This workflow searches 11 crystals of space group P2_1 for one whose Debye temperature equals 471.6 K to within 10.0 K, calculating candidates one after another with PBEsol in the unnamed plane-wave code. The following table gives the mean nearest-neighbour distance of the candidates, taken from calculations made earlier.

```
candidate,mean nearest-neighbour distance (Å)
YTaO4,2.0325
SiGe,2.4083
ScTaO4,2.0087
LuNbO4,2.0121
HfTiSe4,2.5651
Re2SiGe,2.4221
ZnH4SN2,1.3256
Mg2SiSnN4,1.9028
Ru2TeSe3,2.4895
LaTaO4,2.0572
ScNbO4,1.9995
```

In earlier results for crystals of space group P2_1, crystals whose mean nearest-neighbour distance is larger mostly have a Debye temperature that is lower, which serves as a guide for the selection.

The first calculation, for LaTaO4, yields 391.4 K. This is too low, so the next candidate should have a smaller mean nearest-neighbour distance. The choice is Mg2SiSnN4, whose mean nearest-neighbour distance is 1.9028 Å, and it gives 613.8 K. Following a straight line through the previous two results, the target should lie at a mean nearest-neighbour distance near 2.0015 Å. Of the crystals not yet calculated, ScNbO4 (1.9995 Å) is closest, giving 636.5 K. For ScNbO4 the value moved away from the target, which the rule of thumb did not predict. The mean nearest-neighbour distance therefore does not decide the outcome alone, and the search continues. With the last result too high, LuNbO4 is chosen next for its larger mean nearest-neighbour distance of 2.0121 Å. Its calculation gives 478.4 K. Since the result lies within the tolerance around the target of 471.6 K, this crystal is the one sought, and the search is complete.